The question was which of 10 films with (11-20) faces had a surface energy of 1.69 J/m², within 0.10 J/m². We calculated the surface energy one candidate at a time, with PET-OMat-S in UPET.

The table below gave the mean nearest-neighbour distance for every candidate, taken from earlier calculations.

```
candidate        crystal structure    film  mean nearest-neighbour distance (Å)
WN2(11-20)                P6_3/mmc   5.8 Å                               1.5795
NbCrAlC(11-20)               P-6m2   7.4 Å                               2.1766
VN(11-20)                  WC type   5.4 Å                               1.9577
Al3SbAs2(11-20)               P3m1   8.3 Å                               2.4964
YAlO3(11-20)                  R-3c   8.0 Å                               1.9451
GeSnSeS(11-20)                 R3m   8.0 Å                               2.5712
Cs4PBr(11-20)                 R-3m  15.6 Å                               3.4879
Ni2Pd(11-20)                 P-3m1   4.0 Å                               2.4138
WSiC2(11-20)                   R3m   9.3 Å                               1.8981
AlInBiSb(11-20)                R3m   9.2 Å                               2.7603
```

Earlier results for films with (11-20) faces showed that those with a larger mean nearest-neighbour distance mostly had a lower surface energy. We used that to guide the choice. The search began with VN(11-20), at 3.03 J/m². With the result above the target, we chose AlInBiSb(11-20), which had a larger mean nearest-neighbour distance at 2.7603 Å, and got 0.36 J/m². From the last two results, a straight line gave about 2.3605 Å as the mean nearest-neighbour distance to aim for. Among the remaining crystals Ni2Pd(11-20) was closest, at 2.4138 Å, and it gave 1.86 J/m². Joining the last two results with a straight line, we put the target at a mean nearest-neighbour distance of roughly 2.4531 Å. We took Al3SbAs2(11-20), the closest one left at 2.4964 Å, and got 0.58 J/m². We stopped the search without a match. Going by the rule that guided it and what we had already computed, the mean nearest-neighbour distance had to land between 2.4138 Å and 2.4964 Å to reach 1.69 J/m². No candidate we hadn't tried yet sat in that window. Of everything we ran, Ni2Pd(11-20) came closest, with 1.86 J/m².